**Finding the share of Be replaced by Ru at which TiBe (CsCl type) reaches a target density**

The density of TiBe (CsCl type) is to reach 5.2 g/cm³, within 0.2 g/cm³, by a suitable choice of share of Be replaced by Ru. Calculations with PBEsol in VASP find it. The available settings are limited to 0, 25, 50, 75 and 100 %.

Run 1, at 50 %, gives 6.3 g/cm³. One run above the target fixes no direction, so a second is made at 100 %, giving 8.8 g/cm³. By a straight line through the last two runs, the target lies at about 28 %. Running 25 %, the closest available, yields 5.1 g/cm³. The result meets the target 5.2 g/cm³ within the tolerance, so no further run is needed.

The table below collects each run in turn, from first to last.

| share replaced (%) | density (g/cm³) |
|---|---|
| 50 | 6.3 |
| 100 | 8.8 |
| 25 | 5.1 |